## Matching a required formation energy within a set of crystals that contain indium

This search looked for a crystal among 13 crystals that contain indium whose formation energy was -1.098 eV/atom to within 0.040 eV/atom. Each candidate was calculated separately with LDA in ABINIT.

Earlier calculations had already given volume per atom for every candidate. These values are listed below.

| candidate | structure | volume per atom (Å³) |
|---|---|---|
| InNiBi | half-Heusler | 20.6 |
| In4SbP3 | P-43m | 26.7 |
| In2CO | P-6m2 | 14.9 |
| GaInN2 | I-42d | 12.9 |
| YScIn2N4 | R-3m | 12.3 |
| InCuTe2 | I-42d | 28.6 |
| YScInN3 | P3m1 | 12.3 |
| ZnGaInTe4 | I-4 | 30.0 |
| In4SbAs3 | I-42m | 28.8 |
| In2SbAs | P-4m2 | 30.3 |
| InAlN2 | P3m1 | 12.5 |
| In4BiP3 | P-43m | 27.3 |
| HfInAu2 | Heusler | 18.1 |

Candidates were picked using a trend seen in earlier results for crystals that contain indium, where those with a larger volume per atom mostly showed a higher formation energy.

1. The first candidate was HfInAu2, with a formation energy of -0.475 eV/atom.
2. The result was above the target, so the next candidate had a smaller volume per atom. This was YScIn2N4 (12.3 Å³), which gave -1.104 eV/atom.

This crystal met the tolerance, and the search ended with it. In total, two runs were made.